Share of Zn replaced by Mg needed for a given formation energy of Zn5CdSe6 (P3m1)

Which share of Zn replaced by Mg gives Zn5CdSe6 (P3m1) a formation energy of -0.676 eV/atom, within 0.020 eV/atom? Runs with LDA in VASP are used to find it. Runs are available only at 0, 20, 60, 80 and 100 %.

Run one is at 80 % and gives -1.015 eV/atom. The value is below the target. The direction is not yet known. A second run at 100 % gives -1.125 eV/atom. The last two runs, joined by a straight line, point to about 18 %. The next run is at 20 %, the nearest setting. It gives -0.716 eV/atom. The value moved toward the target but fell short. So the next run goes further, to 0 %. It gives -0.622 eV/atom. The search ends without a match. The target of -0.676 eV/atom falls between the results for 0 % and 20 %. These are adjacent settings. Neither is within the tolerance. 20 % comes closest, at -0.716 eV/atom. Interpolating linearly gives about 11 %.